### Mo4Te4Se3S (Pm): strain along [010] under uniaxial stress required for a given volume per atom

Calculations with r2SCAN+rVV10 in VASP were used to find at which strain along [010] under uniaxial stress the volume per atom of Mo4Te4Se3S (Pm) came to 22.71 Å³, within 0.02 Å³. The runs were restricted to the following settings: -2.4, -1.6, -0.8 and 0 %.

The search began at 0 %, where the calculation gave 22.82 Å³. The result up to this point was too high. Because stretching a crystal usually gives it more volume, the setting was changed to −0.8 %. This gave 22.71 Å³. The result lay within the tolerance around the target of 22.71 Å³, so no further run was made.